For PbZrO3 (P4mm) I looked for the biaxial strain in the (100) plane that gives a minimum direct gap of 2.64 eV, accepting a deviation of up to 0.01 eV. The calculations were done with PBEsol in GPAW. The settings open to me are 0, +1.2, +2.4 and +3.6 %. Nothing in between can be run.

Starting point: 0 %, with a result of 2.55 eV. I began at one end of the available settings. The value was too low, so the only settings left to try were on one side, and I continued with +1.2 %. It gave 2.60 eV.

A straight line through the last two runs reaches the target at about +2.2 %. The nearest available setting is +2.4 %, which gives 2.64 eV. That meets the target within tolerance. I ended the search after three runs.